Among 9 crystals of four elements, the one with a mean nearest-neighbour distance of 2.00 Å, within 0.02 Å, was sought by calculating one candidate after another with PET-OMat-S in UPET 0.3.1.

Known values of the mean atomic mass for all candidates are collected in the following table.

| candidate | structure | mean atomic mass (u) |
|---|---|---|
| Ti2Mo2CN | Imm2 | 52 |
| AlGa3In4N8 | P3m1 | 50 |
| Al2In3SbAs4 | R3m | 82 |
| HfTiSi3Ge | Cm | 64 |
| Sc3Al2InN6 | P31m | 32 |
| Al7InP4N4 | Cm | 30 |
| Sc2AlGaO6 | R3 | 28 |
| Ba2LuCu3O6 | P4/mmm | 61 |
| Ga3AsPN | P2_1 | 55 |

The choice of candidates was guided by a trend seen earlier for crystals of four elements: where the mean atomic mass is higher, the mean nearest-neighbour distance is mostly larger as well.

The search begins with Ga3AsPN, which gives a mean nearest-neighbour distance of 2.14 Å. To bring the value down, the search moves to a lower mean atomic mass and takes Ti2Mo2CN (52 u), which gives 2.05 Å. Being too high, the result leads to AlGa3In4N8, a candidate with a lower mean atomic mass of 50 u. Its calculation gives 2.03 Å. Since the result lies above the target, the next candidate has a lower mean atomic mass. It is Sc3Al2InN6, at 32 u, and it gives 1.99 Å. This is the crystal that was sought, and the search ends here.